The question is at which share of Al replaced by Ga the maximum zone-centre vibration frequency of AlBN2 (P3m1) reaches 1040.9 cm⁻¹, to within 2.0 cm⁻¹. We answer it by calculation with PBEsol in VASP. The calculations are limited to a fixed set of settings, namely 0, 33.3, 66.7 and 100 %, and no values in between are available.

The first run, at 0 %, gives 1018.4 cm⁻¹. The first run used a setting at one end of the available range, and its value came out too low. Only settings on one side remain, so the next run uses 33.3 %. It gives 1029.6 cm⁻¹. Treating the last two runs as lying on a straight line, the target falls at about 67 %. At 66.7 %, the nearest available setting, we find 1040.3 cm⁻¹. The result is close enough to the target of 1040.9 cm⁻¹, and no further runs are needed.